Here is a search problem. Which of these 12 crystals of space group Cm has an estimated Vickers hardness of 8.47 GPa to within 0.08 GPa? We answer it with VASP at the PBE level, one candidate after another.

We start from the bulk modulus of the candidates, which earlier calculations provide:

| candidate | bulk modulus (GPa) |
|---|---|
| AlGaSbAs | 54.3 |
| Al4AsP3 | 78.7 |
| AlIn2As2P | 58.2 |
| Si10GeSn | 79.9 |
| Al4As3P | 71.0 |
| Al3SbAsP | 64.5 |
| Al4Sb2AsP | 60.1 |
| AlGaIn2AsP3 | 65.4 |
| Al4SbAsP2 | 68.3 |
| Al3GaSbAs2P | 63.3 |
| In3SbAsP | 46.8 |
| Ga3SbAsP | 58.0 |

Among crystals of space group Cm, a higher bulk modulus has mostly gone with a higher estimated Vickers hardness in earlier results, which tells us where to look.

As a first try we take In3SbAsP. The calculated estimated Vickers hardness is 3.71 GPa.

This is too low, so a crystal with a higher bulk modulus is chosen next: Si10GeSn, with a bulk modulus of 79.9 GPa. It gives 8.49 GPa.

The result is close enough, so the search can stop here with this crystal.